For ZnTe (zinc blende), we look for the biaxial strain in the (110) plane that brings the density to 5.823 g/cm³, allowing a tolerance of 0.007 g/cm³. Each run is a PBEsol calculation in Quantum ESPRESSO. The settings open to us are limited to -1.5, -1, -0.5 and 0 %, so only these can be considered.

The first run, at -0.5 %, gives 5.780 g/cm³. We know that stretching a crystal usually lowers its density. With the current value too low, this points to -1.5 % as the next setting, and the run there gives 5.844 g/cm³.

Fitting a straight line to the last two points, we expect the target at roughly -1.17 %. The closest available choice, -1 %, yields 5.811 g/cm³. At this point the search stops. The results for -1.5 % and -1 %, two adjacent settings, enclose the target of 5.823 g/cm³, but neither is within the tolerance, and no setting lies between them. Of the two, -1 % comes closest with 5.811 g/cm³. Interpolating linearly, one would expect the target near -1.18 %.